### Search over the share of Zn replaced by Hg for a target band gap of MgZn3Te4 (I-42m)

The aim is a band gap of 3.09 eV for MgZn3Te4 (I-42m), within 0.09 eV. The share of Zn replaced by Hg required is searched for with PBE0@PBE in GPAW. Structures relaxed previously with PBEsol were used for these calculations. Calculations are available for 0, 33.3, 66.7 and 100 % only.

The first calculation, at 66.7 %, results in 1.91 eV. As the result is too low and its dependence on the setting is not yet known, 0 % is tried as a second point. It yields 3.04 eV. With this, the tolerance is satisfied. In total, two runs were made.